The question was which of 13 crystals that contain molybdenum has a mean nearest-neighbour distance of 2.695 Å, within 0.020 Å. I calculated the mean nearest-neighbour distance one candidate at a time with PBEsol in VASP. Below is the mean atomic mass of each candidate, which was known beforehand.

```
candidate          mean atomic mass (u)
Ta2MoB6 (R-3m)                       58
HfMoCN (P3m1)                        75
MoB2 (P6/mmm)                        39
IrRuMo2Si8 (Cmmm)                    59
WMo2 (P-3m1)                        125
TaNbMoP3 (Amm2)                      77
Zr2HfMoN4 (Pmm2)                     64
RuMo3Si8 (Cmmm)                      51
TiMoCN (P4/mmm)                      42
ZrCoMoSi2 (I-4m2)                    60
VMoSe5 (I4mm)                        77
Cr3WMo2N6 (Cm)                       51
ZrHfMoSi6 (P2)                       59
```

The guide here was a trend from earlier results for crystals that contain molybdenum, in which a higher mean atomic mass mostly comes with a larger mean nearest-neighbour distance.

1. The first candidate was VMoSe5, and its mean nearest-neighbour distance came out as 2.313 Å.
2. To bring the value up, I chose WMo2, with a higher mean atomic mass of 125 u, and it gave 2.687 Å.

That matches the target of 2.695 Å, so the search among the crystals ended here after two runs.